This work finds, by PET-MAD-S 1.6 calculations with UPET, the pressure for which the mean nearest-neighbour distance of CuHgAs (P4/nmm) equals 2.440 Å to within 0.001 Å. The accessible settings are limited to 0, 1.5, 3 and 6 GPa.

A first calculation at 1.5 GPa returns 2.459 Å.

Physical reasoning sets the next step: pressure usually brings the atoms closer together. As the value is too high, the search continues at 6 GPa and obtains 2.440 Å.

This value is within the tolerance, and the search stops here after two runs.